Search for a specified band gap in sheets that contain selenium

Using optB88-vdW in VASP, we calculate the band gap of 8 sheets that contain selenium one by one until a value of 0.833 eV, within 0.020 eV, is found. For each candidate, the mean nearest-neighbour distance from earlier calculations is given below.

```
candidate                    form  mean nearest-neighbour distance (Å)
Sc2Te2Se             single layer                               2.7952
WTeSe      turned 180°, Te over W                               2.6289
SiSeS                    3 layers                               2.3985
HfSeS                single layer                               2.5952
TaBiSe4              single layer                               2.6443
Sb2Te2Se             single layer                               2.9838
Bi2Te2Se             single layer                               3.0461
SnSe2                    2 layers                               2.7529
```

The choice of candidates follows a trend from earlier results for sheets that contain selenium: a larger mean nearest-neighbour distance mostly comes with a larger band gap.

1. As the first candidate, Sc2Te2Se has a band gap of 0.743 eV.
2. This is below the target, so a crystal with a larger mean nearest-neighbour distance is next: Sb2Te2Se, with 2.9838 Å. It gives 0.832 eV.

With a result matching 0.833 eV, this crystal is the one sought, identified after two runs.